A crystal with a formation energy of -2.83 eV/atom (tolerance 0.10 eV/atom) is sought among 12 crystals that contain vanadium. Each candidate is calculated in turn, using LDA in SIESTA 5.4.2. Already available for all candidates is the mean atomic mass:

```
candidate         mean atomic mass (u)
HfV3Si4 (Pm)                      55.5
HfVO4 (I-4m2)                     48.9
TaV2W3 (Cmmm)                    139.1
VSbTe4 (P-6m2)                   113.9
Ti3V2MoN6 (Pmm2)                  35.5
VPt2Se6 (C2/m)                   101.7
TiVW (Imma)                       94.2
ZrTi2VC4 (C2/m)                   35.7
TaVO5 (Pmm2)                      44.6
VO2 (C2/m)                        27.6
Mg2VO4 (spinel)                   23.4
TaVS5 (I4mm)                      56.0
```

The selection was guided by earlier results for crystals that contain vanadium, according to which those with a higher mean atomic mass mostly have a higher formation energy.

The first candidate is Ti3V2MoN6. Its formation energy comes out as -1.87 eV/atom. Since the result is too high, Mg2VO4 follows, its mean atomic mass being lower at 23.4 u. It gives -3.01 eV/atom. A straight line through the last two results puts the target at a mean atomic mass of about 25.3 u. Of those left, VO2 comes nearest (27.6 u) and gives -2.82 eV/atom. This matches the target within the tolerance, and the search ends with this crystal.